**Finding a given Debye temperature among crystals that contain molybdenum**

The Debye temperature of 10 crystals that contain molybdenum is calculated one by one with PET-OMat-S (UPET 0.3.1) until one reaches 513.9 K within 10.0 K.

Volume per atom for each candidate, from earlier calculations:

<table>
<tr><th>candidate</th><th>structure</th><th>volume per atom (Å³)</th></tr>
<tr><td>Mo3Si4Ge2</td><td>C2/m</td><td>14.1</td></tr>
<tr><td>W2MoSi6</td><td>Immm</td><td>13.6</td></tr>
<tr><td>W5Mo3N8</td><td>C2/m</td><td>10.2</td></tr>
<tr><td>Rb4MoSe3S</td><td>R3m</td><td>37.4</td></tr>
<tr><td>TaNbMoC3</td><td>Imm2</td><td>11.1</td></tr>
<tr><td>TaAl2W3Mo2</td><td>C2</td><td>15.9</td></tr>
<tr><td>Hf2TiVMo8</td><td>P-4m2</td><td>17.3</td></tr>
<tr><td>ZrFe3Mo3Ge6</td><td>Cmm2</td><td>15.5</td></tr>
<tr><td>Co2Cu3IrWMo</td><td>Pm</td><td>12.9</td></tr>
<tr><td>Mo3AsP2</td><td>P-62c</td><td>15.1</td></tr>
</table>

For crystals that contain molybdenum, earlier results give a trend: where the volume per atom is larger, the Debye temperature is mostly lower. The choice of candidates follows this.

Mo3AsP2 first. Result 546.7 K.

Above target. The next candidate, TaAl2W3Mo2, has a larger volume per atom of 15.9 Å³ and returns 383.2 K.

This is too low, so the next candidate has a smaller volume per atom: ZrFe3Mo3Ge6, with 15.5 Å³. It gives 428.8 K.

End of search, no crystal found. Bounds on volume per atom implied by the results and the guiding rule: 15.1 Å³ to 15.5 Å³. No untried candidate lies inside these bounds. Closest: Mo3AsP2 (546.7 K).